This search addresses the share of As replaced by P at which Al2Ga2InAs5 (Cm) attains a lattice parameter b of 4.12 Å (tolerance 0.01 Å), using VASP 6.6.1 at the PBE level. The accessible settings were limited to 0, 20, 60, 80 and 100 %, and no intermediate values were considered.

A value of 3.95 Å results from the initial calculation at 100 %. The value from the first run at an extreme setting was found to be too low, which left settings on one side only. 80 % was taken next and gave 3.99 Å. Linear estimation based on the last two runs gives a setting of about 15 %. The run at 20 %, the closest available, results in 4.08 Å. The last step went in the right direction but not far enough, so 0 % is tried next, giving 4.12 Å. The tolerance is therefore satisfied, and the search was completed after four runs.